Which share of Se replaced by S gives GeSe (single layer) an electron affinity of 3.402 eV, within 0.005 eV? Calculations with PBEsol, carried out in VASP 6.6.1, settle this. No settings other than 0, 25, 50, 75 and 100 % can be run.

At 25 %, the first calculation gives 3.429 eV.

The result lies above the target. A single run gives no direction, so the next run is at 0 %. This yields 3.451 eV.

A linear estimate based on the two most recent runs gives about 56 %. The nearest setting available is 50 %, and the result there is 3.399 eV.

The target of 3.402 eV is thus met within the tolerance. The search ends after three runs.